Hunting for a particular band gap among films that contain zinc

We look for a crystal with a band gap of 1.3 eV, within 0.1 eV, among 8 films that contain zinc, calculating one candidate after another with HSE06 in the unnamed plane-wave code.

Here are the candidates alongside their mean nearest-neighbour distance, as found in earlier calculations.

| candidate | crystal structure | film | mean nearest-neighbour distance (Å) |
|---|---|---|---|
| Mg2Zn2HgSe5(100) | I-4m2 | 4.1 Å | 2.44 |
| ZnInAsTe(11-20) | R3m | 10.7 Å | 2.54 |
| ZnGeO3(10-11) | R-3 | 4.1 Å | 1.88 |
| ZnTe(11-20) | P6_422 | 9.2 Å | 2.62 |
| ZnAl4As4Se(11-20) | R3m | 4.0 Å | 2.38 |
| TaZn2N3(100) | Cmc2_1 | 9.7 Å | 1.93 |
| ZnAlPS(11-20) | R3m | 13.4 Å | 2.31 |
| Zn2Cd2SeS3(11-20) | R3m | 4.0 Å | 2.35 |

Earlier results for films that contain zinc show that those with a larger mean nearest-neighbour distance mostly have a smaller band gap, which helps to guide the choice. For ZnAl4As4Se(11-20), the first crystal calculated, the band gap is 2.7 eV. To bring the value down, the next choice has a larger mean nearest-neighbour distance: ZnInAsTe(11-20), at 2.54 Å, giving 1.5 eV. A linear estimate from the two latest results places the target at about 2.57 Å in mean nearest-neighbour distance. ZnTe(11-20), at 2.62 Å, is the closest remaining candidate, giving 1.3 eV. That settles it: this is the crystal that meets the target of 1.3 eV.